### Finding the biaxial strain in the (001) plane that gives CsPbCl3 (cubic perovskite) the required minimum direct gap

We want the biaxial strain in the (001) plane at which CsPbCl3 (cubic perovskite) has a minimum direct gap of 2.02 eV, to within 0.01 eV. The runs below use WC in PySCF. Before these calculations, all structures had been relaxed with PBE. For this question, the choice is limited to -1.6, -0.8, 0, +0.8 and +1.6 %, since those are the only settings at which runs are possible.

At -1.6 %, the result is 1.77 eV. Starting from an extreme setting, the first result was too low. Settings on that side are exhausted by definition, so we move inward to 0 %. The result there is 1.97 eV. We moved toward the target but did not reach it, so we continue to +0.8 %. The result is 2.00 eV. A straight line through the last two runs reaches the target at about +1.33 %. The nearest available setting is +1.6 %, which gives 2.02 eV. That meets the target within the tolerance, which ends the search after four runs.